The aim is to find the biaxial strain in the plane normal to [111] at which the volume per atom of KBr (rock salt) reaches 34.4 Å³, within 0.1 Å³. This is determined by a series of PBEsol calculations in the unnamed plane-wave code. Within this study, a crystal can be evaluated at -2.08, -1.67, -1.25, -0.83, -0.42, 0, +0.42, +0.83, +1.25, +2.08 and +2.5 % only.

The initial setting is 0 %. This gives 35.1 Å³.

So far the value is too high. It is known that stretching a crystal usually gives it more volume. The search therefore moves to -2.08 %, and the result is 34.4 Å³.

The result lies within the tolerance, so the search is concluded.